We calculate the electron affinity of 11 films with (001) faces one by one with PBEsol in VASP 6.6.1 until one reaches 3.8 eV within 0.1 eV. For each candidate, the band gap is already known from earlier calculations:

| candidate | crystal structure | film | band gap (eV) |
|---|---|---|---|
| Sr2TiO4(001) | I4/mmm | 18.8 Å | 2.0 |
| KSbS2(001) | C2/c | 11.7 Å | 1.2 |
| CsCl(001) | – | 14 Å, Cs at the surface | 4.7 |
| PbSe(001) | rock salt | 15.3 Å | 0.6 |
| KCl(001) | rock salt | 12.4 Å | 5.0 |
| KTcO4(001) | I4_1/a | 6.3 Å | 3.5 |
| Na3SbS4(001) | I-43m | 7.1 Å | 2.2 |
| Li9BiSb2(001) | Immm | 20.8 Å | 0.7 |
| RbTcO4(001) | I4_1/a | 6.5 Å | 3.6 |
| HfSe2(001) | P2_1/c | 9.7 Å | 0.9 |
| AlGaSi2O7(001) | – | 9 Å, Ga at the surface | 4.0 |

Earlier results establish a rule that holds for films with (001) faces: as the band gap rises, the electron affinity mostly falls. This rule steers the search.

1. We calculate Na3SbS4(001) first and obtain 4.2 eV.
2. The value exceeds the target, so we move to KTcO4(001), whose band gap of 3.5 eV is larger. It gives 4.1 eV.
3. We continue with AlGaSi2O7(001), whose band gap is larger at 4.0 eV, because the last result is too high. This yields 2.8 eV.
4. From a linear estimate through the last two results, the target lies at a band gap of about 3.6 eV. The closest remaining crystal, RbTcO4(001) (3.6 eV), gives 3.8 eV.

This crystal is the one the search looks for, so it ends here.